# Finding the strain along [1-100] under uniaxial stress at which Al3NiPt (P3m1) reaches a wanted transverse strain

Question: for which strain along [1-100] under uniaxial stress is the transverse strain of Al3NiPt (P3m1) equal to -0.45 %, within 0.04 %? I settle it with calculations at the PBE level in VASP 6.6.1. I can only carry out calculations at -1.6, -0.8, +0.8 and +1.6 % and at no other setting.

I start at -1.6 %, which gives 0.43 %. With the value too high, I use the fact that a crystal that is stretched in one direction usually shrinks across it and pick -0.8 % next. This gives 0.22 %.

From the last two points, a straight line gives roughly +1.75 %. The closest setting I can use is +1.6 %, and it gives -0.43 %. This satisfies the tolerance, so no further run is needed.